This page records a search among 13 sheets that contain bromine for an ionisation energy of 6.19 eV (tolerance 0.08 eV). Calculations were done one by one with LDA in SIESTA 5.4.2.

I collected the band gap of the candidates from earlier calculations in this table:

| candidate | form | band gap (eV) |
|---|---|---|
| LiBrO4 | single layer | 3.07 |
| ZnGeBr6 | single layer | 1.27 |
| ZnSnBr6 | single layer | 1.81 |
| CrBrO | single layer | 0.31 |
| SnBrN | single layer | 1.44 |
| PbBrF | single layer | 2.85 |
| Zn3CdBr8 | single layer | 3.56 |
| MgIBr | single layer | 3.69 |
| HfBrN | 3 layers | 1.74 |
| CuBr | single layer | 2.03 |
| ZrBrN | single layer | 1.70 |
| MoTe4Br | 2 layers | 0.78 |
| MnBr2 | single layer | 0.93 |

Earlier results for sheets that contain bromine show that those with a larger band gap mostly have a higher ionisation energy. I used this to guide the choice.

For PbBrF, the first one I calculated, the ionisation energy is 7.17 eV. Since the result is above the target, I picked HfBrN, with a smaller band gap of 1.74 eV. Its result is 6.17 eV. That matches the target of 6.19 eV within the tolerance, so this crystal is the one, found after two runs.